To find a band gap of 2.51 eV within 0.09 eV among 8 films that contain oxygen, the candidates are calculated one by one with PBE+U in SIESTA. The mean nearest-neighbour distance of the candidates, as obtained in earlier calculations, is summarised in the following table.

| candidate | crystal structure | film | mean nearest-neighbour distance (Å) |
|---|---|---|---|
| Zr2Ti2SO7(100) | – | 8 Å, S at the surface | 1.9780 |
| BiVO4(110) | I4_1/amd | 7.8 Å | 1.8500 |
| ZrTiO4(001) | P2/c | 7.6 Å | 1.9501 |
| HfTiO4(100) | I-4m2 | 7.8 Å | 1.9270 |
| TiO2(001) | Pbcn | 9.8 Å | 1.8749 |
| Zr2Ti2SeO7(100) | – | 8 Å, Se at the surface | 1.9896 |
| Cu2O(111) | Pn-3m | 7.5 Å | 1.8753 |
| InCuO2(10-10) | R-3m | 5.8 Å | 1.9039 |

Within films that contain oxygen, earlier results link a larger mean nearest-neighbour distance to a larger band gap in most cases. The candidates are chosen accordingly.

Starting with BiVO4(110), the band gap is found to be 2.40 eV.

The result lies below the target. The search therefore moves to Cu2O(111), whose mean nearest-neighbour distance is larger at 1.8753 Å, and obtains 0.80 eV.

Against the rule of thumb, the result for Cu2O(111) lies further from the target. The mean nearest-neighbour distance alone does not determine the outcome, so the search proceeds. To raise the value, the next candidate is ZrTiO4(001), with a larger mean nearest-neighbour distance of 1.9501 Å. Its result is 2.51 eV.

At 2.51 eV, the result for ZrTiO4(001) satisfies the target, and the search ends here.